At which share of Hf replaced by Zr does the density of SrHfO3 (I4/mcm) come to 6.3 g/cm³, within 0.1 g/cm³? This was determined from SevenNet-0 calculations in SevenNet. Only a fixed set of settings can be used for the runs, namely 0, 25, 50, 75 and 100 %.

The first run, at 0 %, gives 7.5 g/cm³.

A result that is too high at the edge of the range leaves only one direction open. Accordingly, 50 % was chosen next, giving 6.3 g/cm³. The target of 6.3 g/cm³ is thus met within tolerance, and the search stops here.